Selection of crystals that contain titanium by elastic constant C44

Which of 10 crystals that contain titanium has an elastic constant C44 of 64.3 GPa, within a tolerance of 3.0 GPa? To answer this, the elastic constant C44 is computed for each candidate in turn with PET-MAD-S 1.6+D3(BJ) in UPET 0.3.1. Previous calculations have established the formation energy of each candidate, and these values are summarized in the table.

```
candidate            formation energy (eV/atom)
HfTiS4 (I-4)                              −1.39
Rb4TiPtH12 (P-3m1)                        −0.25
TiSiC2 (R3m)                              −0.22
TiSnS4 (I-4)                              −0.89
Ti2Pt2SiGe (P-4m2)                        −1.00
Rb4TiPtCl12 (P-3m1)                       −1.84
ZrHfTiS6 (R3)                             −1.79
ZrHfTi2S8 (P3m1)                          −1.72
Hf3TiSe4S4 (P3m1)                         −1.64
TiSi4C5 (R3m)                             −0.30
```

Earlier results for crystals that contain titanium show that those with a higher formation energy mostly have a higher elastic constant C44, and this tendency guides the choice of candidates.

The search begins with Rb4TiPtH12, for which the calculation gives 14.7 GPa. This result is too low, so a crystal with a higher formation energy is taken next: TiSiC2, whose formation energy is −0.22 eV/atom. It gives 66.1 GPa. This crystal is therefore the one sought, and the search concludes.